## Finding the pressure that gives SiS2 (I-42d) the refractive index at 589 nm with excitons we want

Here is how I looked for the pressure that brings the refractive index at 589 nm with excitons of SiS2 (I-42d) to 2.460, within 0.009. All runs used HSE06+BSE in VASP. Relaxation of the structures was done earlier, with HSE06. Only 0, 1.5, 3 and 6 GPa are available as settings for these runs.

The run at 0 GPa came first, with 2.420. After the first result came back too low at an end of the range, the search could only go one way. 1.5 GPa was next in line and returned 2.465.

With that, the target of 2.460 is met within the tolerance, and the search is done. Interpolating between the runs, exactly 2.460 would be reached at about 1.33 GPa.